Search over biaxial strain in the (0001) plane for a target mean nearest-neighbour distance in MgGeN2 (R3m)

The aim here is to find the biaxial strain in the (0001) plane at which MgGeN2 (R3m) has a mean nearest-neighbour distance of 1.8897 Å, within 0.0010 Å. The mean nearest-neighbour distance was calculated with PBEsol in Quantum ESPRESSO 7.5. The setting can take only the values -1.6, -0.8, 0, +0.8 and +1.6 %, and no other values were available for the calculations.

The first run, at 0 %, gives 1.8769 Å. Our value is too low. We know that stretching a crystal usually moves its atoms apart, so the next setting to try is +0.8 %, and it yields 1.8831 Å. A straight line through the last two runs reaches the target at about +1.65 %. The nearest available setting is +1.6 %, which gives 1.8894 Å. This value is close enough to the target of 1.8897 Å, and no further runs are needed.